### Share of Te replaced by Se as a means of setting the density of CdTe (zinc blende)

At which share of Te replaced by Se does the density of CdTe (zinc blende) come to 5.75 g/cm³, within 0.01 g/cm³? This question is addressed by PBEsol calculations performed with GPAW. Runs are available exclusively at 0, 25, 50, 75 and 100 %, and no intermediate settings were examined.

A first run is performed at 0 % and gives 5.89 g/cm³.

With the extreme setting yielding an excessive value in the first run, the remaining candidates all lie on a single side. The subsequent calculation at 50 % returns 5.81 g/cm³.

The last step went the right way but stopped short of the target, so 75 % is tried next, returning 5.75 g/cm³.

Agreement with 5.75 g/cm³ is thus achieved within the tolerance, concluding the search after three runs.